Setting biaxial strain in its plane so that ScNb2InSe4S4 (single layer) has the wanted mean nearest-neighbour distance

The aim is to find the biaxial strain in its plane at which ScNb2InSe4S4 (single layer) has a mean nearest-neighbour distance of 2.5111 Å, to within 0.0006 Å. The runs use rVV10 in the unnamed code. Only the settings 0, +1, +2 and +4 % are available, so the search is limited to these values.

Run one is at 0 %. It gives 2.5144 Å.

The value from the first run, made at the extreme setting, is too high. With only one direction left, we take +1 % next. The result is 2.5131 Å.

The linear estimate from the last two runs puts the target near +2.5 %. We run at +2 %, the closest setting available, and get 2.5109 Å.

That result is close enough to the target of 2.5111 Å, and we stop after three runs.